Crystals of space group P-31m: search by density

Which of 14 crystals of space group P-31m has a density of 5.257 g/cm³, within 0.100 g/cm³? We calculate the density one candidate at a time with r2SCAN+D3(BJ) in VASP 6.6.1. Below, each candidate comes with its known mean atomic mass.

| candidate | mean atomic mass (u) |
|---|---|
| Zr2PtS6 | 63 |
| Hf2NbTe6 | 135 |
| TiSn2S6 | 53 |
| HfNb2Te6 | 126 |
| CaSb2O6 | 42 |
| GeBiTe3 | 133 |
| HfPt2S6 | 85 |
| InSiTe3 | 105 |
| SiBiTe3 | 124 |
| Zr2HfS6 | 61 |
| AlGeTe3 | 96 |
| ZrHf2S6 | 71 |
| AlSnTe3 | 106 |
| AlPbTe3 | 123 |

The choice of candidates follows earlier results for crystals of space group P-31m, in which those with a higher mean atomic mass mostly show a higher density.

For AlPbTe3, the first candidate, we get 6.514 g/cm³. Too high, so we pick AlGeTe3, with a lower mean atomic mass of 96 u, and get 5.388 g/cm³. Fitting a straight line to the last two results gives about 93 u for the mean atomic mass. The closest candidate left is HfPt2S6 (85 u), which yields 6.769 g/cm³. HfPt2S6 moves the result away from the target, which shows the limits of the mean atomic mass as a guide. Since the value is too high, we try CaSb2O6, which has a lower mean atomic mass (42 u). It gives 5.298 g/cm³. This crystal matches the target of 5.257 g/cm³, and the search ends.